**Search among crystals that contain yttrium for a given density**

One candidate at a time, PET-OMat-S calculations in UPET 0.3.1 give the density of 8 crystals that contain yttrium, until one reaches 4.341 g/cm³ within 0.100 g/cm³. Each candidate's mean atomic mass is already available, as listed below.

| candidate | structure | mean atomic mass (u) |
|---|---|---|
| Y4Sc2AlInN8 | Pm | 43.7 |
| YGa2InN4 | Cm | 49.9 |
| SrYCoO4 | I4mm | 42.8 |
| LaYO3 | C2/m | 55.2 |
| YIn2Ru3 | P6/mmm | 103.6 |
| YSc8AlN10 | Cmmm | 30.8 |
| Lu2YScO6 | R3 | 58.0 |
| TbYNi4 | F-43m | 80.4 |

Earlier results for crystals that contain yttrium show that those with a higher mean atomic mass mostly have a higher density, which guides the choice.

1. TbYNi4 comes first and gives 8.722 g/cm³.
2. The value is above the target. A candidate with a lower mean atomic mass, YSc8AlN10 at 30.8 u, gives 4.392 g/cm³.

This is within tolerance of the target, 4.341 g/cm³, so this crystal is the one sought. The search took two runs.